Surface energy of Ti2N (rutile) as a function of thickness of a film with (100) faces

We sought the thickness of a film with (100) faces at which the surface energy of Ti2N (rutile) reaches 2.41 J/m² within 0.01 J/m², using PET-OMAD-S calculations in UPET 0.3.1. Calculations are available only at the following settings: 4.9, 7.4, 9.8 and 12.3 Å.

The first run, at 12.3 Å, gives 2.54 J/m².

The first run used the extreme setting and returned a value that was too high. This left settings on a single side of it, of which 9.8 Å was tried next. The result was 2.51 J/m².

The previous change moved the value toward the target without reaching it. Proceeding further, to 4.9 Å, yields 2.41 J/m².

This agrees with the target of 2.41 J/m² within the tolerance, and the search ends after three runs.